This memo describes a search among 13 crystals that contain indium for a crystal whose maximum zone-centre phonon frequency without LO shift is 312 cm⁻¹, within 20 cm⁻¹. Each candidate is calculated in turn with PET-OMAD-S in UPET.

Earlier calculations give the volume per atom of each candidate, as listed below.

```json
[
  {"candidate": "In2Se3 (R-3c)", "volume per atom (Å³)": 25.4},
  {"candidate": "Sc2InN3 (P-3m1)", "volume per atom (Å³)": 11.6},
  {"candidate": "AlGaIn6N8 (Pm)", "volume per atom (Å³)": 14.4},
  {"candidate": "YGa2InN4 (Cm)", "volume per atom (Å³)": 11.7},
  {"candidate": "Ga2In3P5 (I-4m2)", "volume per atom (Å³)": 23.2},
  {"candidate": "InAg3Se2 (Pmmm)", "volume per atom (Å³)": 25.1},
  {"candidate": "GaIn3Sb4 (P-43m)", "volume per atom (Å³)": 33.0},
  {"candidate": "ScInN2 (I4_1/amd)", "volume per atom (Å³)": 11.9},
  {"candidate": "Al2In2Sb3As (Pmm2)", "volume per atom (Å³)": 30.0},
  {"candidate": "AlGa2In3As6 (Cm)", "volume per atom (Å³)": 25.4},
  {"candidate": "InAg9AuSn (P4mm)", "volume per atom (Å³)": 17.5},
  {"candidate": "Ga2In3As4P (Imm2)", "volume per atom (Å³)": 25.4},
  {"candidate": "InPt2As (Pmn2_1)", "volume per atom (Å³)": 17.7}
]
```

For crystals that contain indium, earlier results indicate that the maximum zone-centre phonon frequency without LO shift is mostly lower where the volume per atom is larger. The choice of candidates follows this trend.

The search begins with GaIn3Sb4. Its maximum zone-centre phonon frequency without LO shift is 191 cm⁻¹. The result is below the target. We therefore move to a crystal with a smaller volume per atom, namely Al2In2Sb3As (30.0 Å³), which gives 322 cm⁻¹. That value is close enough to 312 cm⁻¹, so this crystal is the one sought, found after two runs.